Matching a wanted elastic constant C33 within crystals that contain nitrogen

We have 13 crystals that contain nitrogen and want one whose elastic constant C33 is 145.40 GPa, give or take 20.00 GPa. The elastic constant C33 is calculated with MACE-MPA-0 in MACE 0.3.16, one candidate at a time. From previous calculations we know the formation energy for every candidate. Here they are:

| candidate | structure | formation energy (eV/atom) |
|---|---|---|
| Li2SnN2 | P-3m1 | -0.28 |
| Al3Ga3As4N2 | P3m1 | -0.32 |
| Hf5WN6 | P4/mmm | -1.52 |
| ZrHf2Nb2N5 | R-3m | -1.49 |
| Nb4MoC2N3 | P-6m2 | -0.68 |
| V2SiS2N2 | P-6m2 | -0.77 |
| ZrTiMoN3 | P3m1 | -1.22 |
| ZrVCN | P4/mmm | -1.00 |
| HfAlN | P31m | -0.78 |
| Cs2Zn3SN2 | P6/mmm | -0.10 |
| V2N | rutile | -0.98 |
| In5As4N | R3m | -0.06 |
| CrMoN2 | P3m1 | -0.42 |

Among crystals that contain nitrogen, a higher formation energy has mostly gone with a lower elastic constant C33 in earlier results, so that is our guide here.

Our first calculation, for In5As4N, gives 108.21 GPa. The value is too low, so we went for Cs2Zn3SN2, which has a lower formation energy of -0.10 eV/atom. It gives 33.86 GPa. With Cs2Zn3SN2, the value went the wrong way. So the formation energy is only part of the picture, and we continue. Since we fell short, the next candidate is Al3Ga3As4N2, whose formation energy is lower at -0.32 eV/atom. It comes out at 149.29 GPa. This crystal meets the target of 145.40 GPa, which completes the search.